Which of 13 crystals that contain indium has a volume per atom of 26.2 Å³ within 0.6 Å³? Candidates are calculated one after the other with PBE in VASP 6.6.1.

Known values of the mean atomic mass for all candidates are given in the following table.

| candidate | structure | mean atomic mass (u) |
|---|---|---|
| InCdAgSb2 | Cmc2_1 | 115.7 |
| Mg2InN | Cmcm | 44.4 |
| Al5InN6 | P2/m | 27.8 |
| In4SbAsP2 | I-42m | 89.7 |
| In2AgS4 | I4/mmm | 66.5 |
| AlGa6InAs8 | Pm | 72.5 |
| Ga2In2SbAs2P | Pmm2 | 84.0 |
| Y2Al2GaInN6 | P1 | 41.7 |
| AlIn3AsN3 | R3m | 61.0 |
| InB3Sb2P2 | Pm | 56.6 |
| AlIn3As4 | Cm | 83.9 |
| YAlIn2N4 | I-42m | 50.2 |
| InBBi2 | R3m | 135.9 |

Among crystals that contain indium, a higher mean atomic mass has mostly been found together with a larger volume per atom in earlier results. This trend is used to select candidates.

Starting with Al5InN6, the result is 9.2 Å³. The result falls short of the target. The next candidate has a higher mean atomic mass: InCdAgSb2 (115.7 u), which gives 26.3 Å³. This crystal is the one sought, and the search ends.